Using PBE in GPAW 26.7.0, we compute the mean nearest-neighbour distance of 11 crystals of three elements one by one until a candidate reaches 2.207 Å within 0.030 Å. The table below lists the mean atomic mass, which we know in advance for all candidates.

| candidate | structure | mean atomic mass (u) |
|---|---|---|
| Ti3GeO8 | Cmmm | 29 |
| Na2TeO4 | Fddd | 34 |
| ScTa2V | Pmm2 | 114 |
| NbMoN2 | P-3m1 | 54 |
| LiAl2Ni | Heusler | 30 |
| AlBiO3 | R3m | 57 |
| MoSiGe | P2_1/m | 66 |
| Cs5ICl4 | P4/mmm | 93 |
| AuSbSe2 | P3m1 | 119 |
| GeSn3C2 | C222_1 | 75 |
| SnAsF | half-Heusler | 71 |

We select candidates using earlier results for crystals of three elements, in which a higher mean atomic mass mostly accompanies a larger mean nearest-neighbour distance.

For Cs5ICl4, the first candidate, the calculation gives 3.570 Å. A lower mean atomic mass should lower the result, so we calculate Ti3GeO8, with 29 u, and find 1.941 Å. A straight line through the last two results puts the target at a mean atomic mass of about 39 u. Of the remaining candidates, Na2TeO4 comes closest (34 u) and gives 1.981 Å. The result lies below the target, which points to NbMoN2 with its higher mean atomic mass of 54 u. It yields 2.198 Å. With this result inside the tolerance, the search identifies this crystal and concludes after four runs.